# Debye temperature of SrGaSnH (P3m1) as a function of strain along [0001] under uniaxial stress

At what strain along [0001] under uniaxial stress does the Debye temperature of SrGaSnH (P3m1) reach 291.66 K, within 0.70 K? Calculations with PBEsol in Quantum ESPRESSO 7.5 are used to answer this. Calculations are available only at 0, +1.5, +3 and +4.5 %.

The search begins at 0 %, with a result of 296.04 K. Settings on only one side remain after the first run, at an extreme setting, returned a value that is too high. Running +3 % next gives 286.41 K. The last two runs, joined by a straight line, point to about +1.4 %. At +1.5 %, the nearest available setting, the result is 291.31 K. This meets the target of 291.66 K within the tolerance, and no further runs are needed.